Calculations with r2SCAN in VASP 6.6.1 are used to find the thickness of a film with (010) faces that brings the electron affinity of MgSiN2 (Pna2_1) to 2.40 eV, within 0.02 eV. Calculations can be done at 6.5, 9.7, 12.9 and 16.2 Å and at no other setting.

At 12.9 Å, the first run gives 2.11 eV. Too low as it stands, the result leaves the direction open, so a second run is made at 9.7 Å, giving 2.20 eV. Moving in the same direction, since the last step did not go far enough, the next run at 6.5 Å yields 2.39 eV. With this value the target of 2.40 eV is met, and no further run is needed.